For TiVSi2 (Cmmm), which pressure gives a density of 4.83 g/cm³, within 0.02 g/cm³? We answer this with calculations in SIESTA, using PBE. Calculations can be run only at the following settings: 0, 4, 8 and 12 GPa.

The search starts at 4 GPa. The result there is 4.75 g/cm³.

As things stand the result is too low. We know that pressure raises the density, and this points towards 8 GPa. That setting gives 4.87 g/cm³. No available setting meets the tolerance. The neighbouring settings 4 GPa and 8 GPa give results on either side of 4.83 g/cm³, and the closest is 8 GPa, at 4.87 g/cm³. Interpolating linearly between them, the target would be reached at roughly 6.7 GPa.